Calculations with PBE+SOC in VASP determine the biaxial strain in the (001) plane at which AlSb (zinc blende) has a volume per atom of 31.6 Å³, to within 0.1 Å³. The available settings are limited to 0, +1.5, +3 and +4.5 %.

The first run, at 0 %, gives 30.3 Å³. The last result was too low. Given that stretching a crystal usually gives it more volume, +1.5 % is chosen next. It yields 30.7 Å³. By a linear estimate the target lies at about +4.9 %. The next run is at the nearest available setting, +4.5 %: 31.6 Å³. The target was 31.6 Å³. This result is within tolerance, and the search stops here.